It was to be found at which share of Zn replaced by Cd the lattice parameter b of MgZn3O4 (Pm) comes to 3.312 Å, within 0.010 Å. For this, calculations were run with r2SCAN in GPAW. Only 0, 33.3, 66.7 and 100 % are available as settings for these runs.

A value of 3.498 Å was obtained from the first run, at 100 %. Since the first run already used an extreme setting and its value came out too high, the search could only continue in one direction. The next run was made at 66.7 %, which gave 3.389 Å. The last two runs, joined by a straight line, reach the target at about 43 %. The run at 33.3 %, the nearest available setting, gave 3.309 Å. The tolerance is met by this value, so the search was concluded.